Goal: pick, from 12 crystals that contain arsenic, a crystal with a band gap of 1.75 eV within 0.07 eV. The band gap comes from SCAN runs in GPAW 26.7.0, one candidate at a time. The crystal structures come from an earlier relaxation with PBEsol. Each candidate's mean atomic mass is already known and appears below.

```
candidate      structure  mean atomic mass (u)
GaInAsP              R3m                  72.6
Ga3AsP2             Imm2                  57.7
Al5Ga2InAs6N2         Pm                  54.2
Al2InSbAs2          P3m1                  73.4
Al5InAs3P3            P1                  47.3
Al3As2P             P3m1                  43.6
GaIn3As4           P-4m2                  89.2
AlGa3As2P2          P3m1                  56.0
Ga2AsP               R3m                  61.3
AgBiAsI           Pmc2_1                 129.7
TaAs           NiAs type                 127.9
AlGaInAs3           Imm2                  72.7
```

Earlier results for crystals that contain arsenic show that a higher mean atomic mass mostly goes with a smaller band gap. This guides the choice of the next candidate. We start with AlGaInAs3, which gives 0.84 eV. To raise the value, we pick a crystal with a lower mean atomic mass, Al5InAs3P3 at 47.3 u. It gives 1.78 eV. This crystal fits the target of 1.75 eV, and the search stops here.